We want the change in volume per atom of Ta (bcc) to be -1.947 %, within 0.100 %. The question is which pressure gives this. Calculations with r2SCAN in GPAW answer it. Only the following settings can be computed: 2, 4, 6 and 8 GPa.

Start with 8 GPa. The calculation returns -3.653 %. The first run used a setting at one end of the range, and its value is too low. Only settings on one side remain. The next run uses 4 GPa. It gives -1.899 %. This value is close enough to the target of -1.947 %. The search stops here.